At what biaxial strain in the (100) plane would the mean nearest-neighbour distance of FeSbO4 (I-4m2) reach 1.9833 Å, within 0.0005 Å? Calculations with r2SCAN in the unnamed code were used to find out. Only a fixed set of settings was available for the simulations: 0, +0.8, +1.6 and +2.4 %.

The search began at 0 %, which gave 1.9731 Å.

The value so far was too low. Since stretching a crystal usually moves its atoms apart, the next run used +0.8 %, which gave 1.9766 Å.

Fitting a straight line to the last two runs gave an estimate of about +2.33 %. The closest available setting was +2.4 %, and it yielded 1.9835 Å.

That settled it. The result lay within the tolerance, and three runs had been enough.